### Selecting from crystals that contain aluminium by formation energy

One candidate at a time, the formation energy is calculated with PET-OMat-S in UPET until one of 11 crystals that contain aluminium gives -0.3706 eV/atom within 0.0100 eV/atom.

Mean nearest-neighbour distance of each candidate, from earlier calculations:

```
candidate     structure  mean nearest-neighbour distance (Å)
YScAlN3            Amm2                               2.1391
AlWN2              Imm2                               2.1157
Al2Ga3As2P3         R3m                               2.4061
Al5BiSb4            R3m                               2.7037
Zr6AlSn            Pm-3                               2.8491
Al5GaSb2As3P         Pm                               2.4950
Al6NiRu           P-6m2                               2.4937
Al2GaAs3           P3m1                               2.4834
AlInAsP              Pm                               2.4682
V4AlPd2Bi            Cm                               2.5367
AlGa4Co5         P4/mmm                               2.4890
```

Guide for the search: in crystals that contain aluminium, earlier results pair a larger mean nearest-neighbour distance mostly with a higher formation energy. The first candidate, V4AlPd2Bi, gives -0.0014 eV/atom. The result is too high. The next candidate is AlInAsP, with a smaller mean nearest-neighbour distance of 2.4682 Å. It gives -0.3770 eV/atom. AlInAsP meets the target with -0.3770 eV/atom, after two runs.